Calculations with PBE in GPAW 26.7.0 are made one candidate at a time to find which of 10 films with (0001) faces has a surface energy of 0.72 J/m², within 0.07 J/m². The table lists the mean nearest-neighbour distance of the candidates, as obtained in earlier calculations.

| candidate | crystal structure | film | mean nearest-neighbour distance (Å) |
|---|---|---|---|
| Zn(0001) | hcp | 10.2 Å | 2.6259 |
| MoSi2(0001) | P6_222 | 6.6 Å | 2.5263 |
| NaMo3Se3(0001) | P6_3/m | 4.5 Å | 2.6442 |
| Cd(0001) | hcp | 13.2 Å | 3.0200 |
| Al2O3(0001) | R-3c | 8.8 Å | 1.8138 |
| Ag(0001) | hcp | 19.1 Å | 2.9226 |
| Li3Al2(0001) | R-3m | 9.4 Å | 2.6826 |
| PdPt3Bi8(0001) | R-3 | 11.7 Å | 2.7723 |
| Ir(0001) | hcp | 11.1 Å | 2.6980 |
| W3Mo(0001) | R-3m | 3.7 Å | 2.4754 |

Earlier results for films with (0001) faces show that a larger mean nearest-neighbour distance mostly comes with a lower surface energy. This trend guides the choice of candidates.

For Li3Al2(0001), the first candidate, the surface energy comes out as 1.85 J/m². The value lies above the target, so Ag(0001), whose mean nearest-neighbour distance is larger at 2.9226 Å, is calculated next. It gives 0.76 J/m². This matches the target within the tolerance, so this crystal is the one sought.